### Determination of the biaxial strain in the (0001) plane required for a target mean nearest-neighbour distance in Ta2C (CdI2 type)

Calculations at the PBEsol level with GPAW 26.7.0 were used to find the biaxial strain in the (0001) plane for which the mean nearest-neighbour distance of Ta2C (CdI2 type) equals 2.164 Å to within 0.002 Å. Runs can be performed only at the settings -2, -1, 0, +1 and +2 %, and no intermediate values are accessible.

A value of 2.180 Å resulted from the initial run at 0 %. The value obtained so far was too high. Since stretching a crystal usually moves its atoms apart, the search moved to -2 %, which gave 2.163 Å. This result agrees with the target within the tolerance, so that no further runs were required. Exactly 2.164 Å would be reached at approximately -1.88 %, as estimated by interpolation between the runs.